### Search over biaxial strain in the (001) plane for a target mean nearest-neighbour distance in AlAgTe2 (I-42d)

This section follows a search for the biaxial strain in the (001) plane that brings the mean nearest-neighbour distance of AlAgTe2 (I-42d) to 2.7029 Å, with a tolerance of 0.0007 Å, based on PBE runs in VASP. Runs are available at 0, +0.75, +1.5 and +2.25 % and at no other settings, which means the setting in question can only be one of these.

The search begins at 0 %, where the result is 2.6985 Å. It is known that stretching a crystal usually moves its atoms apart. With the current value too low, this pointed the search toward +1.5 %, and the run there gave 2.7073 Å. From a straight line through the last two runs, the target should be reached at about +0.75 %. The next run is therefore made at +0.75 %, the nearest setting available, and gives 2.7029 Å. After three runs, the setting +0.75 % gives 2.7029 Å and thus meets the target of 2.7029 Å.